Among 9 crystals that contain cobalt, I search for a net spin moment per atom of 0.55 μB within 0.05 μB, using PBE in VASP for one candidate after another.

The table gives the density of states near the Fermi level of each candidate, taken from earlier calculations.

| candidate | DOS within 0.2 eV of the Fermi level (states/eV per atom) |
|---|---|
| HoGa3Cd2Co (P-4m2) | 0.820 |
| Co3W (P6_3/mmc) | 0.655 |
| Fe4Co3Ni (I4/mmm) | 1.066 |
| CoNi2Ru (C2/m) | 1.522 |
| InCoCu (P6_3/mmc) | 0.655 |
| Fe2Co2NiPd3 (P2/m) | 0.910 |
| Co2Te3 (R-3) | 0.703 |
| Fe2CoNiB2 (Fmm2) | 0.930 |
| Fe2Co2Pt3 (I4mm) | 0.839 |

My choice was guided by earlier results for crystals that contain cobalt. In these, a higher density of states near the Fermi level mostly comes with a larger net spin moment per atom. The first candidate is Co2Te3, with a net spin moment per atom of 0.13 μB. The result is too low. I move to a higher density of states near the Fermi level and try Fe2Co2Pt3 (0.839 states/eV per atom), which gives 1.46 μB. The last two results, joined by a straight line, suggest a density of states near the Fermi level of about 0.746 states/eV per atom. I take HoGa3Cd2Co (0.820 states/eV per atom) as the nearest candidate left and get 0.53 μB. This is the crystal I was looking for.